Here is our question. At which biaxial strain in the (0001) plane does the volume per atom of NaTlO2 (R-3m) reach 13.00 Å³, within 0.03 Å³? We answer it with PBEsol calculations in VASP. Keep in mind that only a few settings are available. They are -3, -2, -1 and 0 %.

Our starting point is 0 %. There the calculation gives 13.49 Å³. The current value is too high. Here the physics helps, since stretching a crystal usually gives it more volume. The next setting is therefore -2 %. It gives 13.16 Å³. A linear estimate from the last two runs points to about -3.0 %. We cannot use that exact value. The closest setting is -3 %, and it gives 12.98 Å³. This is within the tolerance. So the search stops here.